Among 13 crystals of four elements, a crystal with an effective hole mass of 1.476 mₑ within 0.060 mₑ is sought. The effective hole mass is calculated for one candidate at a time, with PBE in VASP.

The band gap of each candidate is known from earlier calculations and is listed below.

```
candidate     structure  band gap (eV)
In2TlSbS4         I-42m            0.7
YCr2BiO6             R3            0.9
Cs2Sn2Br3Cl3       Pmmm            0.6
K6BiSbS8             Cm            1.3
CaSc2TiO6            R3            3.4
MgGeSn2O6            R3            1.9
MgZn2CdO4           R3m            0.5
Zr2HfSiO8          Cmm2            2.6
MgZn5Pb2Te8        P3m1            0.9
Mg3CdSe2S2         P3m1            2.1
SrTi2PbO6          Cmcm            1.5
MnSiCO               Cm            1.2
HfTiCd2O6            R3            2.2
```

The choice is guided by earlier results for crystals of four elements, in which a larger band gap mostly came with a larger effective hole mass. For SrTi2PbO6, the first candidate, an effective hole mass of 0.556 mₑ is obtained. As the last value lies below the target, Zr2HfSiO8, with a larger band gap of 2.6 eV, follows. It yields 2.335 mₑ. A straight-line estimate through the last two results gives a band gap of about 2.1 eV. The nearest remaining candidate, Mg3CdSe2S2 at 2.1 eV, yields 0.570 mₑ. A linear estimate from the last two results places the target at a band gap near 2.4 eV. The closest remaining candidate is HfTiCd2O6, at 2.2 eV, which yields 1.504 mₑ. This crystal is therefore the one sought, and the search ends after four runs.